# Screening of crystals of space group P4/nmm for a target transverse speed of sound

One of 9 crystals of space group P4/nmm is to be identified whose transverse speed of sound comes to 3.453 km/s, within 0.070 km/s. The candidates are calculated in turn with r2SCAN in the unnamed plane-wave code. The mean atomic mass of each candidate is already known and is listed in the following table.

```
candidate  mean atomic mass (u)
TaRuGe                    118.2
NaMgSb                     56.4
KMgBi                      90.8
NaMgP                      26.1
MoSiGe                     65.6
NaMgAs                     40.7
TaPO5                      41.7
RuSiGe                     67.3
NaMgBi                     85.4
```

The selection relies on a trend found earlier for crystals of space group P4/nmm: a higher mean atomic mass mostly accompanies a lower transverse speed of sound.

The first calculation, for NaMgAs, yields a transverse speed of sound of 2.771 km/s. Since the value is too low, the search moves to a lower mean atomic mass and takes NaMgP (26.1 u), which yields 3.501 km/s. The crystal sought has thereby been found, after two runs in total.